Here is how I searched 11 crystals that contain tin for a volume per atom of 11.77 Å³, within 0.50 Å³. The runs used PBEsol in the unnamed plane-wave code, one candidate at a time.

The table lists the mean atomic mass of each candidate. These values were known beforehand.

| candidate | structure | mean atomic mass (u) |
|---|---|---|
| MoSiSn | P3_212 | 80.9 |
| Ga4GeSn3 | I-42m | 88.5 |
| Ca2TiSnO6 | Pmm2 | 34.3 |
| Ge7Sn | P3m1 | 78.4 |
| GeSn4Te5 | I4 | 118.5 |
| CdSnO2 | P4mm | 65.8 |
| Ge3Sn3N8 | Imm2 | 49.0 |
| MnNiSn | P6_3/mmc | 77.4 |
| ZnAu2SnSe3S | Cm | 105.9 |
| Zr3Sn | I4/mmm | 98.1 |
| CuAgSn | R3m | 96.7 |

I chose by mean atomic mass. In earlier results for crystals that contain tin, crystals with a higher mean atomic mass mostly have a larger volume per atom.

First up was CdSnO2. The result was 16.95 Å³. Too high. Next was Ge3Sn3N8, with a lower mean atomic mass of 49.0 u. The result was 11.61 Å³. This one fits, so I stopped here.